Using PBE in VASP, we look for the pressure at which YTaPb2O6 (P4/mmm) has a minimum direct gap of 1.60 eV, give or take 0.01 eV. We can only run the calculation at 0, 4, 8 and 12 GPa.

Our first run is at 8 GPa and gives 1.52 eV. The value is too low. With a single run we cannot yet tell the direction, so the next run is at 0 GPa, which gives 1.70 eV.

From a straight line through the two latest points, the target should lie near 4.4 GPa. At 4 GPa, the nearest available setting, we get 1.61 eV. This is close enough to the target of 1.60 eV, and the search ends after three runs.

All of the runs mentioned above are gathered in the following table, in the order they were made.

| pressure (GPa) | minimum direct gap (eV) |
|---|---|
| 8 | 1.52 |
| 0 | 1.70 |
| 4 | 1.61 |